The aim is to identify the biaxial strain in the (001) plane for which CsCl (rock salt) exhibits a volume per atom of 41.5 Å³ within 0.1 Å³. The calculations employ PBEsol as implemented in Quantum ESPRESSO 7.5. The set of settings at which runs were possible comprises -2, -1, 0, +1 and +2 % and no others.

The search starts at 0 % and returns 40.8 Å³.
The value obtained so far is too low. Since stretching a crystal usually gives it more volume, the next run used +1 %, which gave 41.5 Å³.
This value lies within the tolerance, and the search therefore ends after two runs.